The search concerned VPbN2 (R-3m): at which pressure would its Fermi velocity be 4.148 ×10⁵ m/s, within 0.020 ×10⁵ m/s? It was carried out with PBEsol in GPAW. Only the settings 0, 4, 8 and 12 GPa were open to calculation.

The search began at 0 GPa, where the value came out at 4.500 ×10⁵ m/s. The first run used the extreme setting at one end of the available range, and its value was already too high. Only settings on one side of it could therefore bring the value down, and the next run used 4 GPa, which gave 4.307 ×10⁵ m/s. A straight line through the two most recent runs met the target at roughly 7.3 GPa. Since 8 GPa was the nearest available setting, it was taken next. It gave 4.182 ×10⁵ m/s. The last step had gone the right way but not far enough, so the next run went further, to 12 GPa, and gave 4.100 ×10⁵ m/s. 8 GPa and 12 GPa were neighbouring settings, and the target of 4.148 ×10⁵ m/s lay between their results, yet neither came within the tolerance. The closer was 8 GPa, with 4.182 ×10⁵ m/s. A straight line between the two results reached the target at about 9.7 GPa.